Band gap across crystals of space group Pm that contain nitrogen

Which of 9 crystals of space group Pm that contain nitrogen gives a band gap of 3.07 eV? We accept results within 0.10 eV. Calculations use r2SCAN in the unnamed code, one candidate at a time.

For each candidate, the mean nearest-neighbour distance is known from earlier calculations. The table lists these values.

```
candidate      mean nearest-neighbour distance (Å)
Al5GaIn2As5N3                               2.1302
YSc4InN6                                    2.2478
AlGaBN3                                     1.7213
Al3Ga2InN6                                  1.9141
Si3Ge2SnN8                                  1.7772
TiSi2Ge3N8                                  1.7817
Hf3W3Mo2N8                                  2.1898
AlGa6InN8                                   1.9399
AlIn5Sb4N2                                  2.3899
```

We pick candidates using earlier results for crystals of space group Pm that contain nitrogen. In that group, a larger mean nearest-neighbour distance mostly means a smaller band gap.

1. Candidate 1 is Al5GaIn2As5N3. It gives 0.00 eV.
2. Since the value is too low, we look for a smaller mean nearest-neighbour distance. AlGaBN3 has 1.7213 Å. It gives 3.22 eV.
3. From a linear estimate, the target sits at a mean nearest-neighbour distance of about 1.7403 Å. Si3Ge2SnN8 (1.7772 Å) is the closest candidate left. We get 3.03 eV.

The result is close enough to the target. So this crystal is the one we wanted.